The aim is to find the biaxial strain in the (010) plane at which Si2GeSnO8 (Imm2) has an in-plane stress of 6.08 GPa, to within 1.00 GPa. I use PBEsol in the unnamed code. Runs are available at -2, -1, +1 and +2 % and at no other settings.

At -1 %, the result is -7.38 GPa. So far the result is too low. Because more stretching needs more tensile stress, the next run used +2 %. It gives 12.67 GPa.

A straight line through the last two runs reaches the target at about +1.0 %. The nearest available setting is +1 %, which gives 6.67 GPa. That is within the tolerance, so the search ends here.